**Selecting from crystals that contain gallium by electronic permittivity**

Which of 14 crystals that contain gallium reaches an electronic permittivity of 2.428, within 0.300? To answer this, the electronic permittivity is computed with PBE in VASP for one candidate at a time. The following table gives the minimum direct gap of the candidates, taken from calculations made earlier.

```json
[
  {"candidate": "Sc2GaInN4 (P-42m)", "minimum direct gap (eV)": 1.828},
  {"candidate": "GaPO4 (I-4)", "minimum direct gap (eV)": 4.857},
  {"candidate": "AlGa3O6 (R3)", "minimum direct gap (eV)": 3.206},
  {"candidate": "Al2GaAsN2 (P2_1)", "minimum direct gap (eV)": 2.007},
  {"candidate": "Ga3InO6 (R3)", "minimum direct gap (eV)": 1.975},
  {"candidate": "YSc2GaN4 (R3m)", "minimum direct gap (eV)": 1.496},
  {"candidate": "AlGaO3 (R3c)", "minimum direct gap (eV)": 3.708},
  {"candidate": "AlGaCu2O4 (P2/m)", "minimum direct gap (eV)": 1.307},
  {"candidate": "LaYGa2O6 (R32)", "minimum direct gap (eV)": 3.528},
  {"candidate": "Cs2GaAgF6 (Fm-3m)", "minimum direct gap (eV)": 2.663},
  {"candidate": "AlGaCu2O4 (P-3m1)", "minimum direct gap (eV)": 1.936},
  {"candidate": "Al5GaP6 (P3m1)", "minimum direct gap (eV)": 2.108},
  {"candidate": "Al2GaN3 (Immm)", "minimum direct gap (eV)": 2.651},
  {"candidate": "Al2GaAs2P (I-4m2)", "minimum direct gap (eV)": 1.304}
]
```

Among crystals that contain gallium, earlier results show that those with a larger minimum direct gap mostly have a lower electronic permittivity. This guides the choice of the next candidate.

The first candidate is AlGaO3, whose electronic permittivity comes out as 3.836. This is too high, so the next candidate should have a larger minimum direct gap. The choice is GaPO4, whose minimum direct gap is 4.857 eV, and it gives 2.442. This crystal satisfies the target within the tolerance, which ends the search after two runs.